The task is to find the shear strain ε_xz at which the shortest interatomic distance of Zr (hcp) reaches 3.144 Å, within 0.002 Å. Calculations with PBEsol in the unnamed code answer it. The search is limited to 0, +0.29, +0.57, +0.86, +1.14, +1.43 and +2 %. Runs cannot be made at any other setting.

A first calculation at +2 % gives 3.103 Å.

No setting lies past the one used first. That first value was too low. The search can therefore move in one direction only. It moves to +0.86 %, which gives 3.131 Å.

The last two runs suggest, on a straight line, a setting of about +0.33 %. The nearest available one is +0.29 %. At +0.29 %, the value is 3.145 Å.

This lies within the tolerance. The search took three runs.